# Finding the right strain along [1-100] under uniaxial stress for a chosen minimum direct gap in Zn2Cd2SeS3 (P3m1)

At which strain along [1-100] under uniaxial stress does the minimum direct gap of Zn2Cd2SeS3 (P3m1) reach 0.74 eV, within 0.01 eV? Calculations with PBE+D3 in GPAW can answer this. A separate method, PBEsol, was used earlier to relax the crystal structures. Runs were possible at a fixed set of settings only. These were 0, +1.2, +2.4 and +3.6 %.

The first run is at 0 %. It gives 0.77 eV. A value that is too high at an end of the range leaves just one direction to go. So the search moves to +1.2 %. This run gives 0.74 eV. The target is reached, and the search ends after two runs.